Pressure as a means to set the lattice parameter a of Pb2TeSe (P4/mmm)

This search seeks the pressure at which the lattice parameter a of Pb2TeSe (P4/mmm) equals 4.442 Å within 0.006 Å, computed with CHGNet 0.3.0 in the chgnet package. The accessible settings are restricted to 0, 1, 2 and 3 GPa.

A first calculation at 0 GPa yields 4.555 Å. The result so far is too high. Given that pressure usually shortens the lattice parameters, 2 GPa is run next and yields 4.459 Å. Continuing beyond the last setting to 3 GPa gives 4.431 Å. No available setting reaches the target of 4.442 Å within tolerance. The results for the neighbours 2 GPa and 3 GPa lie on either side, with 3 GPa closest at 4.431 Å. A straight line between them meets the target at about 2.6 GPa.